For MgAlInO4 (R3m), the share of In replaced by Sc is sought at which a lattice parameter c of 25.104 Å is obtained, with a tolerance of 0.010 Å. All runs were carried out with r2SCAN in VASP 6.6.1. Runs can be carried out at 0, 33.3, 66.7 and 100 % and at no other settings.

At 33.3 %, a value of 25.028 Å is obtained. This value is too low. Since a single run does not show in which direction the setting must be changed, a second calculation is performed at 100 %, which gives 24.816 Å. Assuming a linear dependence between the last two points, the target would be reached at about 9 %. At 0 %, the nearest setting available, 25.107 Å is obtained. The result therefore agrees with the target of 25.104 Å within the tolerance, so no further runs were made. In total, three runs were required.